The aim is to identify, from 10 crystals with the fcc structure, a crystal whose bulk modulus equals 159.11 GPa with a tolerance of 10.00 GPa. Candidates are calculated one after another with rev-vdW-DF2 in CP2K. Earlier calculations provide the volume per atom for every candidate, as summarised in the following table.

```
candidate	volume per atom (Å³)
Tc	14.4
Hf	22.2
Pd	15.1
Mn	10.7
Au	17.5
Re	14.8
Cu	11.9
Al	16.6
Ti	17.0
Ir	14.3
```

Among crystals with the fcc structure, previous calculations show that a larger volume per atom generally accompanies a lower bulk modulus. The selection is informed by this correlation. The initial calculation, for Re, returns a bulk modulus of 378.71 GPa. Since the result lies above the target, the next candidate should have a larger volume per atom. The choice is Hf (22.2 Å³), giving 104.28 GPa. Since the result lies below the target, the next candidate should have a smaller volume per atom. The choice is Au (17.5 Å³), giving 159.79 GPa. As this matches the target within the tolerance, the crystal sought has been found and the search terminates.